Searching crystals of four elements for a chosen elastic constant C44

The target is an elastic constant C44 of 147 GPa, with a tolerance of 6 GPa. There are 14 crystals of four elements to choose from. We calculate them one at a time, with PET-OMat-S in UPET 0.3.1. Earlier calculations give the volume per atom of each candidate. The table below lists these values.

| candidate | structure | volume per atom (Å³) |
|---|---|---|
| Zr3V2CN4 | R-3m | 10.9 |
| Li3PdOs3O8 | R-3m | 10.6 |
| InAu2PdSb | P3m1 | 22.4 |
| Hf2Ti2CrC5 | R-3m | 10.8 |
| Y4CdAs4S | R3m | 32.7 |
| Fe6Co6NiPt | P4mm | 11.7 |
| K2AuPCl6 | Fm-3m | 26.4 |
| Ta2Nb2WP5 | R-3m | 16.2 |
| Zr2TaWN2 | P4mm | 14.7 |
| TiCdCu2S4 | I-42m | 20.5 |
| MnNiPdGe | F-43m | 13.7 |
| VTlSnC | P3m1 | 21.1 |
| HfVCN | R3m | 10.6 |
| HfVWC3 | P3m1 | 10.6 |

Earlier work on crystals of four elements gives us a hint. If the volume per atom is larger, the elastic constant C44 is mostly lower. We follow this hint when choosing.

The first candidate is InAu2PdSb. Its elastic constant C44 comes out as 34 GPa. The target is higher than this. We move to a crystal with a smaller volume per atom. That is Zr3V2CN4, at 10.9 Å³. The result is 144 GPa. This crystal is the one we wanted. The search ends after two runs.